NbCrW2N4 (P3m1): finding the right biaxial strain in the (0001) plane for a target strain normal to the plane

Looking for the biaxial strain in the (0001) plane that puts the strain normal to the plane of NbCrW2N4 (P3m1) at -0.49 % to within 0.10 %, using r2SCAN calculations in the unnamed code. The available settings are limited to -2, -1, +1 and +2 %, and the answer must be sought among these.

The first run, at +2 %, gives -1.01 %.
-1 % is the next setting to try, since the current value is too low and a crystal that is stretched in a plane usually gets thinner across it. It comes out at 0.51 %.
The linear estimate says about +1.0 %. We ran the nearest available setting, +1 %, and got -0.50 %.
That is within the tolerance, so the search stops here after three runs.